A target minimum direct gap of 2.57 eV for Zr2Pb4Sb2O13 (Imm2), within 0.01 eV, is approached by varying the pressure, with each run computed using r2SCAN in VASP 6.6.1. The accessible settings were limited to 0, 3, 6 and 9 GPa, and no intermediate values were considered.

The first run, at 3 GPa, gives 2.60 eV. Being too high, this value is followed by a second run at 0 GPa, which is needed to determine the direction of change and gives 2.55 eV. No setting meets the tolerance. The neighbouring settings 0 GPa and 3 GPa give results either side of the target of 2.57 eV, but neither lies close enough. The nearer is 0 GPa, with 2.55 eV, and a straight line between the two results reaches 2.57 eV at about 1.2 GPa.